This search runs through 11 crystals that contain nitrogen, one calculation at a time, until one has a density of 8.27 g/cm³, within 0.30 g/cm³. All calculations use PET-MAD-S 1.6 in UPET 0.3.1. The following table shows the mean atomic mass of each candidate, a property available before the search begins.

| candidate | structure | mean atomic mass (u) |
|---|---|---|
| ZrHfN2F2 | P-4m2 | 56.0 |
| VMoN2 | Pnnm | 43.7 |
| WMo2N3 | C2/m | 69.6 |
| TaSeN | P2_1/c | 91.3 |
| TaWMoN3 | Amm2 | 83.8 |
| HfGe5N8 | I-4 | 46.7 |
| Mg2SiGeN4 | Pc | 25.7 |
| HfGe2N4 | R3m | 54.3 |
| In3P2N | P3m1 | 70.1 |
| Ti3AlN4 | P-43m | 28.3 |
| ScCuNF | P3m1 | 35.4 |

Earlier results for crystals that contain nitrogen show that those with a higher mean atomic mass mostly have a higher density as well. This trend guides the choice among the candidates. Starting with TaSeN, we find a density of 10.31 g/cm³. This is too high, so the next candidate should have a lower mean atomic mass: TaWMoN3, with 83.8 u. It gives 13.47 g/cm³. The result for TaWMoN3 moved away from the target, against the rule of thumb, so the mean atomic mass is not all that counts. The search goes on. To bring the value down toward the target, we take HfGe5N8, with a lower mean atomic mass of 46.7 u. Its result is 6.50 g/cm³. A linear estimate from the two latest results suggests a mean atomic mass of roughly 56.1 u. Among those not yet tried, ZrHfN2F2 is nearest, with 56.0 u. Its result is 8.13 g/cm³. This is close enough to the target of 8.27 g/cm³, so this crystal is the one the search was looking for, found after four runs.